My goal was to find, among 8 crystals that contain lead, one whose shear modulus comes to 4.47 GPa within 1.00 GPa. I ran SevenNet-0 calculations in SevenNet 0.13.0 for one candidate at a time.

Here is the formation energy for each candidate, taken from earlier calculations:

| candidate | formation energy (eV/atom) |
|---|---|
| BaSrTiPbO6 (Pmm2) | -2.42 |
| Ca2PbF6 (P-3m1) | -3.37 |
| CdSn2Pb3Te6 (Cmmm) | -0.37 |
| Pb7Se3S4 (R-3m) | -0.55 |
| Sr2HfPbO6 (Fm-3m) | -2.52 |
| HgPbTeSe (R3m) | -0.30 |
| BaPbI2F2 (R-3m) | -1.97 |
| Ti2Pb2SO5 (Amm2) | -2.13 |

From what we already know about crystals that contain lead, a lower shear modulus usually comes with a higher formation energy. That guided the next pick.

I began with Pb7Se3S4 and found a shear modulus of 21.16 GPa. That was too high. I tried HgPbTeSe next, with a formation energy of -0.30 eV/atom, which is higher, and found 4.84 GPa. That makes this the crystal I was after, matching 4.47 GPa closely enough.